To find the share of P replaced by As at which the density of LiMgP (half-Heusler) comes to 2.06 g/cm³ within 0.06 g/cm³, we ran PBEsol calculations in VASP. Calculations could be set up at 0, 25, 50, 75 and 100 % and at no other settings.

Starting at 100 %, we obtained 3.03 g/cm³. After the first run at the end of the range gave too high a value, the only settings left were on one side of it. We ran 75 % next. The result was 2.78 g/cm³. Following a straight line through the last two points, the target should be reached near 3 %. We used 0 %, the nearest available setting, and obtained 1.94 g/cm³. With the target between the runs at 0 % and 75 %, we chose 50 % from the range between them. The result was 2.51 g/cm³. The results at 0 % and 50 % bracketed the target. A run at 25 %, in between, gave 2.23 g/cm³. Neither 0 % nor 25 % gave a result within the tolerance, although 2.06 g/cm³ lay between their results and no setting exists between them. The nearer one was 0 %, at 1.94 g/cm³. Interpolating linearly gave roughly 10 % for the target.

All runs described above are listed below in the order in which they were made.

```json
[
  {"share replaced (%)": 100, "density (g/cm³)": 3.03},
  {"share replaced (%)": 75, "density (g/cm³)": 2.78},
  {"share replaced (%)": 0, "density (g/cm³)": 1.94},
  {"share replaced (%)": 50, "density (g/cm³)": 2.51},
  {"share replaced (%)": 25, "density (g/cm³)": 2.23}
]
```